Search over biaxial strain in the (001) plane for the mean nearest-neighbour distance of Nd2BiO2 (I4/mmm)

The question was at which biaxial strain in the (001) plane the mean nearest-neighbour distance of Nd2BiO2 (I4/mmm) reached 2.5549 Å, within 0.0010 Å. It was answered with PBEsol calculations in VASP 6.6.1. Runs were available for -1, 0, +1 and +2 %, and only for these.

The search began at 0 %, which gave 2.5385 Å.
The result up to this point was too low, and stretching a crystal usually moves its atoms apart. The search accordingly moved to +1 %, where the value was 2.5467 Å.
A linear estimate from the last two runs put the target at about +2.0 %. The run was made at +2 %, the closest setting available, and gave 2.5552 Å.
The search ended here, since the result was within the tolerance.